**Finding the pressure that gives AlInAs2 (R3m) the wanted band gap**

For AlInAs2 (R3m), I look for the pressure that brings the band gap to 0.929 eV, with a tolerance of 0.020 eV. Each run is a PBE+D3(BJ) calculation in CP2K 2026.2. For this question, I am limited to 0, 2, 4 and 8 GPa.

I begin at 4 GPa, which gives 0.804 eV. This falls short of the target. To learn which way the value moves, I need a second run, and at 2 GPa I get 0.657 eV. That moved the value away from the target, so I turn around and go to 8 GPa, which gives 0.941 eV. This result lies within the tolerance of the target value, so no further run is needed.

Here, in the order in which I made them, are all the runs discussed so far.

| pressure (GPa) | band gap (eV) |
|---|---|
| 4 | 0.804 |
| 2 | 0.657 |
| 8 | 0.941 |